A shear modulus of 46.1 GPa, within 2.0 GPa, is to be found among 10 crystals that contain magnesium. Calculations with PET-OMAD-S in UPET 0.3.1 are carried out for one candidate at a time. The mean nearest-neighbour distance of each candidate is known from earlier calculations and is listed in the table below.

```
candidate   structure  mean nearest-neighbour distance (Å)
LiMg          WC type                                 3.07
Mg5Se2S3        I-4m2                                 2.49
MgSO4            Cmcm                                 1.57
Mg3Te2Se         P3m1                                 2.67
RbKMg2F6        Fm-3m                                 2.18
MgCdSeS            Pc                                 2.49
BaCaMg4As4       P2/m                                 2.75
MgHgS2          P-4m2                                 2.47
CaMg2BiN       P4/mmm                                 2.44
MgPbTeSe          R3m                                 2.91
```

Among crystals that contain magnesium, earlier results indicate that the shear modulus is mostly lower where the mean nearest-neighbour distance is larger. The candidates are selected with this in mind. As the first candidate, MgPbTeSe is taken. Its shear modulus comes out as 25.0 GPa. A crystal with a smaller mean nearest-neighbour distance is needed because the last value is too low. The choice falls on MgHgS2 (mean nearest-neighbour distance 2.47 Å), which gives 16.0 GPa. The result obtained for MgHgS2 does not follow the expected trend and moves away from the target. Hence the mean nearest-neighbour distance is not all that counts, and additional candidates are calculated. To raise the result, a crystal with a smaller mean nearest-neighbour distance is required, and RbKMg2F6, with 2.18 Å, is selected. It gives 45.3 GPa. The result lies within the tolerance of the target, so this is the crystal that was looked for, and the search is concluded after three runs.